Matching a required density within a set of crystals of space group F-43m

Calculations with PBEsol in Quantum ESPRESSO 7.5 were run on one candidate at a time to find which of 14 crystals of space group F-43m had a density of 6.4 g/cm³, within 0.3 g/cm³.

For each candidate, the mean atomic mass was known beforehand:

```
candidate   mean atomic mass (u)
CsRbW4S12                  74.36
BaSrVGaO6                  44.16
SnSiO4                     35.13
MnNiRhPb                  105.94
Al4GaHgSe8                 72.14
Mn2CoSb                    72.64
InAgPdRe                  128.83
InCoNiCu                   74.00
LaTiAlPbO6                 51.70
BaNaSrClO6                 37.94
CaLaTiAlO6                 34.98
SrTiGaIr                   99.36
TaNb5                     107.58
Mg4SiSnO8                  26.57
```

Candidates were picked using a trend seen in earlier results for crystals of space group F-43m, where those with a higher mean atomic mass mostly showed a higher density. SrTiGaIr was calculated first and gave 9.4 g/cm³. The result was above the target, so the next candidate had a lower mean atomic mass. This was Mn2CoSb (72.64 u), which gave 9.4 g/cm³. To bring the value down toward the target, BaSrVGaO6 was taken next for its lower mean atomic mass of 44.16 u. The result was 6.3 g/cm³. This crystal was accepted as the one sought, which ended the search.